Among 9 films that contain gallium, we seek one with a band gap of 0.75 eV ± 0.10 eV, computing candidates in turn with PBEsol using VASP 6.6.1. The mean nearest-neighbour distance of each candidate is known from earlier calculations, as listed below.

| candidate | crystal structure | film | mean nearest-neighbour distance (Å) |
|---|---|---|---|
| AlGaPN(11-20) | – | 8 Å, N at the surface | 2.0323 |
| GaPO4(100) | I-4 | 7.4 Å | 1.5901 |
| Ga3SbAsP(010) | Imm2 | 6.1 Å | 2.4353 |
| Ga2In3As5(11-20) | R3m | 4.2 Å | 2.4816 |
| LaGaO3(001) | Pnma | 5.5 Å | 2.0150 |
| Ga2O3(10-11) | R-3c | 4.1 Å | 1.8058 |
| Al3Ga2As4P(100) | I-4m2 | 6.0 Å | 2.4183 |
| Al2Ga2SiO8(001) | C2/m | 22.3 Å | 1.8049 |
| AlGaPt2(110) | – | 9 Å, Ga at the surface | 2.5747 |

The choice is guided by earlier results for films that contain gallium: those with a larger mean nearest-neighbour distance mostly have a smaller band gap. First, LaGaO3(001) is calculated: 2.51 eV. The result exceeds the target. Next is Ga2In3As5(11-20), with a larger mean nearest-neighbour distance of 2.4816 Å, which yields 1.49 eV. Too high. A larger mean nearest-neighbour distance is needed, so AlGaPt2(110) (mean nearest-neighbour distance 2.5747 Å) is calculated, giving 0.00 eV. No untried candidate has a mean nearest-neighbour distance between 2.4816 Å and 2.5747 Å, the interval implied by the results so far and by the rule guiding the search. The search therefore ends without a match. The closest result is 1.49 eV, for Ga2In3As5(11-20).